### Control of the mean nearest-neighbour distance of TiO2 (C2/m) by the strain along [010] under uniaxial stress

The mean nearest-neighbour distance of TiO2 (C2/m) should reach 1.852 Å, within 0.001 Å. The strain along [010] under uniaxial stress needed for this is found from PET-OMat-S calculations in UPET 0.3.1. Calculations are available only at the following settings: -3, -2, -1 and 0 %.

At 0 %, the first run yields 1.866 Å. The value so far is too high. Since stretching a crystal usually moves its atoms apart, the next run uses -1 %, which gives 1.861 Å. A straight line through the two latest runs gives about -2.8 %. Rounded to the nearest setting, -3 %, the run yields 1.852 Å. The result meets the target of 1.852 Å within the tolerance, so no further run is needed. The search took three runs.

The runs appear in the table below in the order in which they were carried out.

```
strain (%)  mean nearest-neighbour distance (Å)
0                                         1.866
-1                                        1.861
-3                                        1.852
```